Finding the biaxial strain in the (0001) plane that gives CdZnS2 (R3m) a chosen mean nearest-neighbour distance

For CdZnS2 (R3m), we want the biaxial strain in the (0001) plane that gives a mean nearest-neighbour distance of 2.399 Å within 0.001 Å. Calculations with optB88-vdW in SIESTA settle this. Only the settings -3, -2, -1 and 0 % are available for runs.

We start at 0 % and obtain 2.421 Å. The current result is too high. We know that stretching a crystal usually moves its atoms apart, so we move to -2 %, and the value there is 2.406 Å. A straight line through the last two runs reaches the target at about -2.9 %. The nearest available setting is -3 %, which gives 2.399 Å. That is close enough to the target of 2.399 Å, and the search stops.